For NbMoCN (C2), I searched for the biaxial strain in the (001) plane that sets its mean nearest-neighbour distance to 2.164 Å, within 0.002 Å, using PBEsol in VASP 6.6.1. Only the following settings could be computed: -3, -2, -1 and 0 %.

My first run, at 0 %, gives 2.172 Å. So far the value was too high. It is well established that stretching a crystal usually moves its atoms apart, so the next setting to try was −2 %, and it gave 2.151 Å. By a straight line through the last two points, the target should lie around −0.8 %. At −1 %, the nearest setting, the result is 2.164 Å. That result lies within the tolerance, so three runs were all it took.